**Screening crystals that contain zinc for a target Debye temperature**

Search among 8 crystals that contain zinc for a Debye temperature of 185.46 K, within 4.00 K. Method: PBE in VASP, one candidate per run. The table below lists the mean nearest-neighbour distance of every candidate, taken from earlier calculations.

| candidate | structure | mean nearest-neighbour distance (Å) |
|---|---|---|
| ZnCd3S4 | P-43m | 2.45 |
| Zn3HgSe4 | P3m1 | 2.51 |
| HfZnP2 | R3m | 2.44 |
| Zn3HgS4 | P3m1 | 2.38 |
| MgZn2CdTe4 | P3m1 | 2.72 |
| ZnSnPF | P4/mmm | 2.38 |
| Zn3HgTe4 | P3m1 | 2.70 |
| MgZn3TeS3 | Amm2 | 2.41 |

Guide for the choice: in earlier results on crystals that contain zinc, those with a larger mean nearest-neighbour distance mostly had a lower Debye temperature.

The first candidate is ZnCd3S4, with a Debye temperature of 243.97 K. Above target. Zn3HgTe4, whose mean nearest-neighbour distance is larger at 2.70 Å, gives 184.83 K. This crystal is the one sought. Search complete.